We want the biaxial strain in the (10-10) plane at which Li2ICl (R-3m) has a maximum zone-centre phonon frequency without LO shift of 373.66 cm⁻¹, give or take 0.90 cm⁻¹. The runs below use LDA in VASP 6.6.1. The settings available are -3.6, -2.4, -1.2 and 0 %. No other values can be run.

A first calculation at -2.4 % comes out at 364.80 cm⁻¹. This falls short of the target. To find out which way to move, the next run is at 0 %, and it comes out at 356.27 cm⁻¹. Wrong direction. Trying the other side, at -3.6 %, gives 373.48 cm⁻¹. That meets the target within the tolerance, and the search ends here.